**A chosen bulk modulus sought among crystals of space group P3m1**

The question was which of 11 crystals of space group P3m1 has a bulk modulus of 42 GPa, within 1 GPa. The bulk modulus was calculated with Stillinger-Weber in LAMMPS, for one candidate at a time.

Earlier calculations have already provided the mean nearest-neighbour distance of every candidate. These values are listed here:

```json
[
  {"candidate": "Zn3Cd2HgSe6", "mean nearest-neighbour distance (Å)": 2.51},
  {"candidate": "CdHg4S5", "mean nearest-neighbour distance (Å)": 2.53},
  {"candidate": "ZnCd2HgS4", "mean nearest-neighbour distance (Å)": 2.45},
  {"candidate": "Zn5CdTe3Se3", "mean nearest-neighbour distance (Å)": 2.53},
  {"candidate": "Zn6Cd2SeS7", "mean nearest-neighbour distance (Å)": 2.37},
  {"candidate": "Zn5CdSe2S4", "mean nearest-neighbour distance (Å)": 2.38},
  {"candidate": "Zn5Hg3S8", "mean nearest-neighbour distance (Å)": 2.37},
  {"candidate": "Zn4Cd4SeS7", "mean nearest-neighbour distance (Å)": 2.42},
  {"candidate": "Zn3Cd2HgTe6", "mean nearest-neighbour distance (Å)": 2.69},
  {"candidate": "Zn3Cd2HgS6", "mean nearest-neighbour distance (Å)": 2.40},
  {"candidate": "HgCdTe2", "mean nearest-neighbour distance (Å)": 2.80}
]
```

Among crystals of space group P3m1, earlier results indicate that the bulk modulus is mostly lower where the mean nearest-neighbour distance is larger. This served as a guide in the search. For Zn5CdSe2S4, the first candidate, the bulk modulus came out as 81 GPa. Too high a result was obtained, and the next candidate, HgCdTe2, was picked for its larger mean nearest-neighbour distance of 2.80 Å. Its result is 42 GPa. With this value the target of 42 GPa is reached within the tolerance, and this crystal was taken as the answer after two runs.